Target: a mean nearest-neighbour distance of 3.29 Å ± 0.01 Å for InSn (Cmme). Setting varied: biaxial strain in the (100) plane. Method: PBE in the unnamed plane-wave code. Runs are available only at -4.5, -3, -1.5 and 0 %.

At -4.5 %, the starting point, the result is 3.33 Å. A run at one limit of the range gave a value that is too high. The search can only move inward from there. Next comes -3 %, with a result of 3.29 Å. The search is complete after two runs, since this value is within the tolerance.